Calculations with CHGNet 0.3.0 in the chgnet package were used to establish the strain along [010] under uniaxial stress at which PtIrSiGe (Pmn2_1) attained a transverse strain of 0.45 %, with a tolerance of 0.08 %. The grid of settings comprised -2, -1, +1 and +2 % only.

At -2 %, the initial calculation yielded 0.93 %. The value obtained so far was too high. Since a crystal that is stretched in one direction usually shrinks across it, the next run used -1 %, which gave 0.48 %. With this result inside the tolerance, the search ended.